**Determination of the isotropic strain at which AgCl (rock salt) reaches a specified minimum direct gap**

The aim is to determine the isotropic strain for which AgCl (rock salt) attains a minimum direct gap of 3.02 eV, within a tolerance of 0.02 eV. The calculations are carried out in the unnamed code with PBE. Calculations are available only at the following settings: -3, -2.5, -2, -1.5, -1, 0, +0.5, +1.5, +2, +2.5 and +3 %.

The search begins at −2.5 %, where the result is 3.13 eV.

The value is too high, and one run alone does not indicate how the setting should change. A second calculation at −2 % yields 3.08 eV.

From the last two runs, a linear estimate puts the target at about −1.40 %. Of the settings available, −1.5 % lies closest, and there the result is 3.02 eV.

This lies within the tolerance around the target of 3.02 eV, and the search ends after three runs.